The target is a density of 4.61 g/cm³ for SiGe7 (Cm), to within 0.02 g/cm³. Runs with PBE in GPAW at different values of the biaxial strain in the (010) plane are used to locate it. We were able to run the calculations at -2, -1, 0, +1 and +2 %, and at no other settings.

A first calculation at 0 % gives a value of 4.75 g/cm³.

With the value too high, the choice of the next setting follows from the fact that stretching a crystal usually lowers its density. Accordingly, +2 % is tried next, and it yields 4.60 g/cm³.

The search is therefore complete after two runs.

An interpolation between the calculated points places the exact value of 4.61 g/cm³ near +1.87 %.